We seek the share of Hf replaced by Zr that brings the volume per atom of Hf3Te2Se2S2 (C2) to 27.466 Å³, within 0.010 Å³, using rVV10 calculations in the unnamed code. Restriction: the setting is limited to 0, 33.3, 66.7 and 100 %.

At 100 %, the first run gives 27.607 Å³. Since the first run already sat at an end of the range and came out too high, every remaining candidate lies on one side of it. Next: 66.7 %. Result: 27.555 Å³.

By a straight line through the last two points, the target lies at about 10 %. Next run at 0 %, the nearest possible setting, gives 27.411 Å³. Estimate (straight line, last two runs): 25 %. Available setting closest to it: 33.3 %, with 27.473 Å³. That meets the target of 27.466 Å³ within the tolerance, so no further run is needed.